Runs with vdW-DF-C09 in SIESTA are used to find the strain along [100] under uniaxial stress at which WMoO6 (Cmm2) reaches a band gap of 0.896 eV. A deviation of up to 0.020 eV is accepted. The geometries used here were relaxed with PBE first. We can run at -1, 0, +1 and +2 %. No other settings are possible.

At 0 %, the first run yields 1.000 eV. This is too high. One run does not show which way to go. A second run at +2 % gives 1.258 eV. The last two runs, joined by a straight line, hit the target near −0.8 %. The closest available setting is −1 %, which gives 0.896 eV. The result lies within the tolerance. No further runs are needed.

Here are the runs described above, listed in the order made.

| strain (%) | band gap (eV) |
|---|---|
| 0 | 1.000 |
| 2 | 1.258 |
| −1 | 0.896 |